**Selection from crystals of four elements by band gap**

The search covers 10 crystals of four elements, with the aim of finding a band gap of 3.06 eV (tolerance 0.10 eV). Candidates were calculated one after another with LDA in GPAW 26.7.0. The calculations used crystal structures that had been relaxed with PBEsol. Each candidate is listed below with its mean atomic mass, which was available before the search.

| candidate | structure | mean atomic mass (u) |
|---|---|---|
| Zr2HfTi5N4 | Amm2 | 54.69 |
| HfSiGe2O8 | P3m1 | 39.99 |
| Ti4GeSnO12 | C2 | 31.93 |
| TaPb2BiO6 | C2/m | 90.03 |
| Ca2ZnWO6 | Fm-3m | 42.54 |
| LaAgW2O8 | C2/m | 61.87 |
| Sr2ZrTiO6 | P4/mmm | 41.03 |
| Mg3ZnCd2Se6 | Cm | 69.75 |
| Zr2Hf3W3C4 | P3m1 | 109.79 |
| Ba2SrSn3O9 | Cmmm | 57.49 |

The choice of candidates relied on earlier results for crystals of four elements, in which the band gap is mostly smaller where the mean atomic mass is higher.

The first candidate is Ca2ZnWO6, with a band gap of 2.59 eV. This is below the target, so a crystal with a lower mean atomic mass was chosen next: Ti4GeSnO12, whose mean atomic mass is 31.93 u. It gives 3.48 eV. Connecting the last two results by a straight line gives a mean atomic mass of about 36.94 u for the target. The next candidate, HfSiGe2O8 (39.99 u), gives 3.13 eV. With this result within the tolerance, the search is complete. It required three runs.